The target here is a change in volume per atom of -2.9 % for Ti7NiSi8 (Cm), accepted within 0.3 %. Runs at different values of the pressure are calculated with PET-OMat-S in UPET 0.3.1 until one meets it. The set of settings for which runs can be carried out is fixed to 4, 8, 12 and 16 GPa.

Starting at 12 GPa, the calculation returns -7.2 %.

The value is too low. Since one run alone does not tell which direction raises it, a second run follows at 8 GPa, giving -5.2 %.

The last two results define a straight line that reaches the target at about 3.4 GPa. Since the closest setting available is 4 GPa, the next run uses it and gives -2.8 %.

This result is within the tolerance, so the search ends here.